I search for the strain along [001] under uniaxial stress that gives Bi2SeO2 (I4/mmm) a density of 9.572 g/cm³ (tolerance 0.010 g/cm³), calculating with PBEsol in GPAW. The settings available to me are 0, +1.5, +3 and +4.5 %, and no others.

The first setting I try is 0 %. Result: 9.660 g/cm³. The value so far is too high. Since stretching a crystal usually lowers its density, I moved to +1.5 %, which gives 9.571 g/cm³. That is within the tolerance, so I stop here after two runs. For exactly 9.572 g/cm³, interpolation between the runs gives a setting of about +1.48 %.